**Finding the biaxial strain in the (0001) plane at which GeBi4Te7 (P-3m1) reaches a target minimum direct gap**

At which biaxial strain in the (0001) plane does the minimum direct gap of GeBi4Te7 (P-3m1) reach 0.26 eV, within 0.02 eV? Runs with rev-vdW-DF2 in Quantum ESPRESSO answer this. The choice is limited to -3, -1.5, 0, +1.5 and +3 %, since calculations are possible at these settings and at no others.

First, 0 %: the run gives 0.43 eV.

That is too high, and one run does not show which way to go, so a second run follows at -1.5 %. It gives 0.53 eV.

Drawing a straight line through the last two results puts the target near +2.5 %. The run at +3 %, the nearest setting, gives 0.27 eV.

This is within the tolerance. The search is complete after three runs.